**Searching among crystals that contain lead for a crystal with a chosen minimum direct gap**

This search looks among 10 crystals that contain lead for a minimum direct gap of 1.12 eV within 0.06 eV. Each candidate is calculated in turn with HSE06 in VASP. As input, the calculations used structures previously relaxed with PBEsol. Below, each candidate is listed with its known mean atomic mass.

```
candidate	structure	mean atomic mass (u)
SnPb4S5	R-3m	110.78
MgPbSeS	R3m	85.63
Cd4Pb2Se3S3	P3m1	99.76
MgPb4Te3Se2	I-4m2	139.38
ZrPbBi2O6	R32	81.24
BaTi2PbO6	Pm	53.63
CsPbBr3	cubic perovskite	115.96
K2PbO3	Cmcm	55.57
Mg2ZnPbTe4	Cm	103.95
HgPbSeS	Pmm2	129.71
```

Guiding the choice is a rule from earlier results for crystals that contain lead: as mean atomic mass rises, minimum direct gap mostly falls.

1. A first calculation on Mg2ZnPbTe4 yields 2.21 eV.
2. Too high. Next is MgPb4Te3Se2, whose mean atomic mass of 139.38 u is higher, with a result of 1.15 eV.

Being within the tolerance, this crystal concludes the search.